Using rVV10 in VASP, I search for the pressure that gives CaHfO3 (cubic perovskite) a minimum direct gap of 4.009 eV, with a tolerance of 0.004 eV. For the structures, I used the result of a relaxation with PBE done before these runs. Runs are possible at 0, 2, 4, 6 and 8 GPa, and at no settings outside this list.

Starting at 0 GPa, I get 3.955 eV. Run one was made at the extreme setting and fell short of the target. With the remaining settings all on one side, 4 GPa came next. Its result was 4.029 eV. A straight line through the last two runs reaches the target at about 2.9 GPa. The nearest available setting is 2 GPa, which gives 4.011 eV. This result is close enough to the target of 4.009 eV, and I end the search after three runs.